Here we search for the pressure at which the basal-plane product of resistivity and mean free path of Hf (hcp) equals 15.014 ×10⁻¹⁶ Ω m² to within 0.004 ×10⁻¹⁶ Ω m², using PBEsol in VASP 6.6.1. Calculations are only available at the following settings: 0, 1.5, 3 and 4.5 GPa.

The first run, at 0 GPa, gives 15.123 ×10⁻¹⁶ Ω m².
A first run at the outermost setting gave a value that was too high. The only way to go from there is toward the other end, so we tried 1.5 GPa next and got 15.026 ×10⁻¹⁶ Ω m².
We are getting closer but have not reached the target yet, so we continue to 3 GPa, which gives 15.007 ×10⁻¹⁶ Ω m².
The target of 15.014 ×10⁻¹⁶ Ω m² lies between the results for 1.5 GPa and 3 GPa, which are neighbouring settings, but neither is within the tolerance. The closer one is 3 GPa, with 15.007 ×10⁻¹⁶ Ω m². A straight line between the two results reaches the target at about 2.4 GPa.